This search covers 15 crystals of space group P-6m2. The target is a density of 9.005 g/cm³, within 0.300 g/cm³, and each candidate gets its own PBEsol run in the unnamed plane-wave code.

The table lists the known mean atomic mass of every candidate.

| candidate | mean atomic mass (u) |
|---|---|
| VN | 32 |
| Cd3Ge2 | 96 |
| MoP | 63 |
| WC | 98 |
| C | 12 |
| GaO | 43 |
| TiSi2 | 35 |
| InSe | 97 |
| Ca3Ge2 | 53 |
| KCdCO3F | 33 |
| Co3Sn2 | 83 |
| TaP | 106 |
| TiSi | 38 |
| Ni7Ge4 | 64 |
| Si | 28 |

In crystals of space group P-6m2, a higher density mostly goes with a higher mean atomic mass, according to earlier results. This guides the search.

We start with KCdCO3F, which gives 3.943 g/cm³.

Too low. Next is Co3Sn2, whose mean atomic mass is higher, at 83 u. The result is 9.062 g/cm³.

That is the crystal we were after. The search ends.